Which of 12 mercury-doped crystals that contain oxygen has a substitution energy of 4.3 eV, within 0.3 eV? The substitution energy is determined for one candidate at a time with UPET 0.3.1 using PET-OMat-S. Previous calculations have established the change in volume per atom for each candidate, and the table that follows gathers these results.

```
candidate   crystal structure                                                             defect  change in volume (%)
Na3BiO4                  P2/c                                         Hg-doped, cell of 32 atoms                   2.3
NaLiNb2O6                  R3                                         Hg-doped, cell of 40 atoms                   0.8
ScGaCu2O4               P-3m1                                         Hg-doped, cell of 32 atoms                   2.4
Ga3InCu4O8               P2/m                                         Hg-doped, cell of 32 atoms                   2.1
InBO3                    R-3c                                         Hg-doped, cell of 40 atoms                   4.8
In2O3                    R-3c                                         Hg-doped, cell of 30 atoms                   1.5
Li2TaNbO6                  R3                                         Hg-doped, cell of 40 atoms                   3.5
AlGaIn2O6                  R3                                         Hg-doped, cell of 40 atoms                   5.7
TiZnO3                    R-3                                         Hg-doped, cell of 40 atoms                   2.4
CsAlO2               I4_1/amd  Hg-doped, −1% biaxial strain in the (001) plane, cell of 32 atoms                   4.1
Ca2In2O5                 Ima2                                         Hg-doped, cell of 36 atoms                   0.8
MgAl2O4                   R3m                                         Hg-doped, cell of 28 atoms                   5.8
```

Earlier results for mercury-doped crystals that contain oxygen point to a common trend: where the change in volume per atom is larger, the substitution energy is mostly higher as well. This relation guided the choice of candidates.

1. The first candidate is Hg-doped MgAl2O4, whose substitution energy comes out as 7.6 eV.
2. Because the last value is too high, Hg-doped Li2TaNbO6 is chosen next for its smaller change in volume per atom of 3.5 %, yielding 4.9 eV.
3. As the result exceeds the target, the search turns to a crystal with a smaller change in volume per atom, namely Hg-doped ScGaCu2O4 (2.4 %), and obtains 9.2 eV.
4. Against expectation, Hg-doped ScGaCu2O4 takes the search further from the target, showing that the change in volume per atom does not account for everything. As the result exceeds the target, the search turns to a crystal with a smaller change in volume per atom, namely Hg-doped NaLiNb2O6 (0.8 %), and obtains 4.1 eV.

As this result meets the target within the tolerance, this crystal is the one being looked for, and the search was complete after four runs.